# Finding a wanted density of states near the Fermi level among crystals of space group C2/m

Which of 10 crystals of space group C2/m reaches a density of states near the Fermi level of 0.47 states/eV per atom, within 0.01 states/eV per atom? MS2 calculations in VASP test one candidate at a time. All crystal structures had been relaxed with another method, PBE, before these runs. Known mean atomic mass of the candidates:

```
candidate   mean atomic mass (u)
NbW4                       165.7
Si2C                        22.7
LaYRu4As4                   93.2
CaHfRu4Ge4                  91.3
Ag                         107.9
BaPd2As2                   100.0
LaYRu4Sb4                  111.9
Sr2ZrRuO6                   46.4
W4Mo                       166.3
LaYRu4P4                    75.6
```

For crystals of space group C2/m, earlier results suggest that the density of states near the Fermi level is mostly higher where the mean atomic mass is higher, so the choice follows the mean atomic mass.

The search starts with LaYRu4Sb4, which gives 0.43 states/eV per atom.

To go up, the next choice is NbW4, whose mean atomic mass of 165.7 u is higher. It gives 0.39 states/eV per atom.

Moving away from the target, NbW4 shows that mean atomic mass is not the only factor. The search goes on. Since the result falls short of the target, the next candidate is chosen with a higher mean atomic mass. This is W4Mo, with a mean atomic mass of 166.3 u, and its calculation yields 0.47 states/eV per atom.

This is the crystal that was wanted, and the search ends.